## Finding the biaxial strain in the (001) plane at which ZnCd2Te3 (I-4m2) reaches a target mean nearest-neighbour distance

The question: at which biaxial strain in the (001) plane does the mean nearest-neighbour distance of ZnCd2Te3 (I-4m2) reach 2.770 Å, within 0.001 Å? We answer it with MACE-MPA-0 calculations in MACE 0.3.16. The setting is limited to a fixed set. It can take -3, -2, -1 and 0 %, and nothing in between.

The search begins at 0 %, where the value is 2.792 Å. We try -2 % next, because the value is too high and stretching a crystal usually moves its atoms apart. The run gives 2.777 Å. The linear estimate from the last two runs is about -2.9 %. We take -3 %, the closest available setting. The result is 2.770 Å. The tolerance is met, and no further run is needed.